# Determination of the biaxial strain in the (110) plane yielding a specified density for PdCu3N (Pm-3m)

A density of 8.826 g/cm³, within 0.020 g/cm³, was sought for PdCu3N (Pm-3m) by varying the biaxial strain in the (110) plane. All runs were performed with PBE in GPAW. Calculations can be performed only at the following settings: -1.5, 0, +1.5 and +3 %.

A first run was made at 0 % and gave 8.718 g/cm³.

Because stretching a crystal usually lowers its density, a value that is too low indicates on which side the next setting should lie. Accordingly, -1.5 % was tried, with a result of 8.837 g/cm³. This result is within the tolerance, so the search was concluded.